## Candidates from films with (110) faces with a prescribed electron affinity

We sought, among 10 films with (110) faces, a crystal with an electron affinity of 2.380 eV, within 0.100 eV. The electron affinity was calculated for one candidate at a time with HSE06+D3(BJ) in VASP. The atomic positions and cell parameters used were those obtained from a previous PBE relaxation. The table below gives the band gap of each candidate, taken from earlier calculations.

| candidate | crystal structure | film | band gap (eV) |
|---|---|---|---|
| AlAs(110) | zinc blende | 6.1 Å | 0.910 |
| CuCl(110) | zinc blende | 9.6 Å | 2.701 |
| KBH4(110) | F-43m | 4.7 Å | 6.586 |
| HgSe(110) | zinc blende | 6.6 Å | 1.390 |
| InAs(110) | zinc blende | 10.9 Å | 1.178 |
| Al5Sb2As3(110) | – | 10 Å, Sb at the surface | 0.888 |
| CsCl(110) | rock salt | 17.5 Å | 5.324 |
| InSb(110) | zinc blende | 11.7 Å | 1.078 |
| LuN(110) | rock salt | 10.1 Å | 1.559 |
| Al5As3P2(110) | – | 10 Å, P at the surface | 1.458 |

The choice of the next candidate draws on earlier results for films with (110) faces, in which a larger band gap was mostly accompanied by a smaller electron affinity.

The calculation for InAs(110), the first candidate, gives 4.066 eV.

Being above the target, this result points to a larger band gap. CsCl(110), with 5.324 eV, was therefore calculated next and gives 1.083 eV.

As the result falls short of the target, we turned to CuCl(110), whose band gap is smaller (2.701 eV). The calculated value is 3.769 eV.

The search ended without success. Judging from the values already computed and from the rule by which candidates were chosen, a suitable crystal would have its band gap in the range 2.701 eV to 5.324 eV. No remaining candidate meets this condition. Of those calculated, CsCl(110) came closest, at 1.083 eV.